**Si2GeO6 (C222): setting the uniaxial stress by adjusting the strain along [001] under uniaxial stress**

The question was at which strain along [001] under uniaxial stress the uniaxial stress of Si2GeO6 (C222) reaches -1.087 GPa, to within 0.100 GPa. I've tried to answer it with PBE calculations in VASP 6.6.1. I should mention that I'm limited to -2, -1, +1 and +2 %, and runs at any other setting aren't possible.

To begin with I did a run at +2 % and got 1.634 GPa. So far the value had come out too high. As more stretching needs more tensile stress, the sensible next step was -1 %, and that run gave -0.774 GPa. Still short of the target, though heading the right way, so I pushed on to -2 % and got -1.516 GPa. So the search ends without a match. The target, -1.087 GPa, falls between the results for the neighbouring settings -2 % and -1 %, and neither is within the tolerance. The closest result is -0.774 GPa, for -1 %. On a straight line between the two, the target would be met at about -1.4 %.